The search covers 12 crystals that contain titanium for a band gap of 2.09 eV, within 0.10 eV. Each candidate is run separately with PBE in CP2K. Earlier calculations give the formation energy of each candidate:

```
candidate      structure  formation energy (eV/atom)
TiSi3O8             Immm                       -2.60
Zr2HfTiO8           Cmm2                       -3.32
ZrHfTi2Pb4O12       Imm2                       -2.42
TiSnO3              Amm2                       -2.24
Ca2TiGeO6         P4/mmm                       -2.60
Ti3PtSi4              Pm                       -0.57
Ti4C3N              R-3m                       -1.15
Ti3NbSi2Ge2         Pmmm                       -0.44
Zr2TiSiO8           Cmm2                       -2.98
Sr2ZrTiO6           Amm2                       -3.20
Ti2CN                R3m                       -0.91
Ti3NiSi4              Pm                       -0.54
```

Since a higher formation energy has mostly meant a smaller band gap for crystals that contain titanium in earlier results, the next candidate is picked by its formation energy. Starting with Ti2CN, the calculated band gap is 0.00 eV. The result is too low. Next comes Zr2TiSiO8, whose formation energy is lower (-2.98 eV/atom). It gives 2.10 eV. This is the crystal that was wanted, and the search ends.